## Tuning the pressure to reach a chosen mean nearest-neighbour distance in SnTeO4 (Cmmm)

Which pressure brings the mean nearest-neighbour distance of SnTeO4 (Cmmm) to 2.098 Å? We accept anything within 0.003 Å. To find out, we run PBEsol in VASP 6.6.1. There are runs at 0, 5, 10 and 15 GPa. Those are the only settings we can use.

First try: 10 GPa. That gives 2.059 Å. The value came out too low. What we know is that pressure usually brings the atoms closer together. So 5 GPa is the sensible next step. It gives 2.078 Å. From a straight line through the last two runs, the target sits at roughly -0.3 GPa. Running at 0 GPa, the closest option, gives 2.098 Å. This is close enough to 2.098 Å. We are done, after three runs.